Question: at what pressure does the density of Li2AgP (P6_3/mmc) reach 4.34 g/cm³, within 0.02 g/cm³? I answered this with r2SCAN calculations in GPAW. The setting can only take the values 0, 1.5, 3 and 4.5 GPa.

At 0 GPa the result is 4.04 g/cm³. The value so far is too low. Since pressure raises the density, the next setting to try is 1.5 GPa, which gives 4.15 g/cm³. A straight line through the last two runs hits the target at about 4.1 GPa. The nearest available setting is 4.5 GPa, which gives 4.35 g/cm³. The target was 4.34 g/cm³, and this result is within the tolerance, which ends the search.